**In4Se3S3 (P2/m): the biaxial strain in the (001) plane needed for a wanted strain normal to the plane**

I search for the biaxial strain in the (001) plane that brings the strain normal to the plane of In4Se3S3 (P2/m) to -1.9 % ± 0.2 %, calculating with r2SCAN+D3(BJ) in VASP. Available settings: -3, -1.5, +1.5 and +3 %. Calculations at other settings are not possible.

My first run is at -3 %. It gives 2.3 %. The value so far is too high. Since a crystal that is stretched in a plane usually gets thinner across it, I moved to +1.5 %, which gives -1.2 %.

Fitting a straight line to the last two runs, I expect the target near +2.4 %. The run at +3 %, the nearest option, gives -2.4 %. Outcome: no suitable setting. +1.5 % and +3 % are neighbouring settings whose results enclose -1.9 %, but each misses the tolerance. Best of the two is +3 % (-2.4 %). By linear interpolation the target would be met at about +2.4 %.

For reference, I give the full list of runs in the order in which they were carried out.

```
strain (%),normal strain (%)
-3,2.3
1.5,-1.2
3,-2.4
```